### Screening crystals of space group R3m by minimum direct gap

We search 13 crystals of space group R3m for a minimum direct gap of 0.89 eV, within 0.03 eV, calculating one candidate at a time with LDA in CP2K 2026.2. All structures here are relaxed beforehand with PBEsol.

The table lists the mean atomic mass of each candidate, which we already know.

```
candidate    mean atomic mass (u)
CuSbS2                      62.36
Al3In2Sb5                   91.94
Si3GeO8                     23.74
Al3In2N5                    38.06
Cs2Tl2I3Cl3                116.16
MgZn3O4                     35.56
CuAsS2                      50.65
Al4In3As4P3                 60.36
Al3In2P5                    46.55
Al2GaInP4                   45.30
Al3In2As5                   68.52
MgZn4O5                     36.58
MgCdSeS                     61.94
```

For crystals of space group R3m, earlier results link a higher mean atomic mass to a smaller minimum direct gap in most cases. We let this steer the search.

1. We start with Al2GaInP4, whose minimum direct gap comes out at 1.12 eV.
2. We need a lower value, so we choose CuAsS2, with a higher mean atomic mass of 50.65 u. Its result is 0.90 eV.

With this crystal the search is complete after two runs, since it is the one we are looking for.